Using r2SCAN in the unnamed code, we calculate the band gap of 9 crystals of space group C2 in sequence until one reaches 0.8 eV within 0.2 eV. Below, each candidate is given with its mean nearest-neighbour distance from prior calculations.

```
candidate     mean nearest-neighbour distance (Å)
Al3Ga2Sb5                                    2.66
SiGe2SnO8                                    1.71
Nb6Si2CO3                                    2.28
Hf6Ta2Si2GeC                                 2.62
Zn6TeS5                                      2.36
Si2GeCO8                                     1.53
Si2GeSnO8                                    1.66
YSc2Al2GaN6                                  2.09
Ta2Mo8Si3Ge3                                 2.53
```

Among crystals of space group C2, previous calculations indicate that those with a larger mean nearest-neighbour distance tend to have a smaller band gap. The search uses this trend. The search begins with Ta2Mo8Si3Ge3. Its calculated band gap is 0.0 eV. To raise the result, the search moves to a smaller mean nearest-neighbour distance with Nb6Si2CO3 (2.28 Å), which gives 0.0 eV. Since the value lies below the target, we choose YSc2Al2GaN6, a crystal with a smaller mean nearest-neighbour distance (2.09 Å). It returns 1.5 eV. The search ends without a match. The results so far and the guiding rule place the wanted crystal at a mean nearest-neighbour distance between 2.09 Å and 2.28 Å, yet no untried candidate lies in that interval. The closest result, 1.5 eV, belongs to YSc2Al2GaN6.